Adjustment of thickness of a film with (101) faces to reach a chosen band gap for BeO (P4_2/mnm)

The aim is to find the thickness of a film with (101) faces that brings the band gap of BeO (P4_2/mnm) to 6.93 eV within 0.01 eV, using HSE06 calculations performed in VASP. The available runs are restricted to the settings 4.6, 7, 9.3 and 11.6 Å.

At 11.6 Å, the first run yields 7.20 eV. Because the initial run was made at the extreme setting and its value was too high, the search could continue in one direction only. At 9.3 Å the value is 7.17 eV.

Since the last step did not go far enough, the setting is advanced to 7 Å, which yields 7.09 eV. The last change went the right way but fell short, so the next run is made further on, at 4.6 Å. It gives 6.94 eV. The value is within the tolerance of the target, so the search stops here, after four runs in total.